**Crystals of three elements: picking a crystal by its minimum direct gap**

Find one of 8 crystals of three elements whose minimum direct gap is 5.77 eV, within 0.07 eV. You compute the candidates one after another using r2SCAN+SOC in the unnamed plane-wave code. You start from the known mean atomic masses of the candidates, listed below.

```
candidate  structure  mean atomic mass (u)
WTeO6         P4/mmm                    51
ZrSi2O6         C222                    27
Ti3SnC4        P-43m                    39
CuScO2          R-3m                    35
ZnCd2Te3        P3m1                   112
Al5InAs6        C222                    58
HgZnTe2       P6_3mc                   130
Ca3SiTe        P-6m2                    55
```

The choice follows a trend from earlier results for crystals of three elements. Where the mean atomic mass is higher, the minimum direct gap is mostly smaller.

1. For WTeO6, the first candidate, you obtain 1.31 eV.
2. Since the value falls short of the target, ZrSi2O6 comes next, with a lower mean atomic mass of 27 u. It gives 5.82 eV.

That matches the target of 5.77 eV, and the search ends after two runs.